It is to be determined at which biaxial strain in the (001) plane the volume per atom of AuCl3 (P2_1/c) is 26.620 Å³, with a tolerance of 0.030 Å³. r2SCAN+D3(BJ) calculations in VASP are used for this. Only the settings 0, +1, +2 and +3 % are available for the runs.

A first run was made at 0 %, giving 25.919 Å³. Because stretching a crystal usually gives it more volume, a value that is too low indicates on which side the next setting should lie. The run is therefore made with +2 %. It gives 26.366 Å³. Drawing a straight line through the last two results gives about +3.1 % for the target. At +3 %, the nearest setting available, 26.611 Å³ was found. As the target is reached within the tolerance, the search is stopped. Three runs were made in all.